Calculations with PBE+D3(BJ) in VASP were used to find at which biaxial strain in the (100) plane the in-plane stress of ZrTiSe4 (P2/m) came to 1.6 GPa, within 0.4 GPa. Only the settings -3, -1.5, +1.5 and +3 % were open to calculation.

A first calculation at -1.5 % yielded -2.0 GPa. +3 % was tried next and gave 3.5 GPa. It had been chosen because the value was too low and because more stretching needs more tensile stress. From the last two runs, a linear estimate placed the target at roughly +1.4 %. The nearest setting available was +1.5 %, which gave 1.8 GPa. The target of 1.6 GPa was thereby met within the tolerance, and the search ended after three runs.